The aim was a minimum optical phonon frequency of 274.77 cm⁻¹ for AlHO2 (Pmn2_1), to within 0.60 cm⁻¹, by adjusting the pressure. The calculations used PBE in VASP 6.6.1. No settings other than 0, 2.5, 5 and 10 GPa can be used for the runs.

At 0 GPa, the calculation gives 272.95 cm⁻¹. With the first run at the end of the available range giving a value that is too low, all remaining settings lie on one side of it. Of these, 5 GPa is tried next and gives 278.35 cm⁻¹.

Drawing a straight line through the two most recent points puts the target near 1.7 GPa, so the next run is at 2.5 GPa, the closest setting available, and it yields 275.77 cm⁻¹. Neither 0 GPa nor 2.5 GPa gives a result within the tolerance, although the target of 274.77 cm⁻¹ lies between their results and the two are neighbouring settings. The search therefore ends with no match. The better of the two is 2.5 GPa, at 275.77 cm⁻¹, and a straight line between the results would meet the target near 1.6 GPa.